The target is a band gap of 2.09 eV ± 0.01 eV for SnSiO4 (P2). The required strain along [100] under uniaxial stress is found from PBE+D3(BJ) runs in CP2K 2026.2. Before these calculations, each structure was relaxed with PBEsol. Calculations are available only at -1.5, 0, +1.5 and +3 %.

We begin at 0 % and obtain 2.20 eV.

Since the result is too high and a single run fixes no direction, +1.5 % is tried next and gives 2.15 eV.

A straight line through the last two runs reaches the target at about +3.3 %. The nearest available setting, +3 %, gives 2.09 eV.

This satisfies the tolerance, and the search is complete after three runs.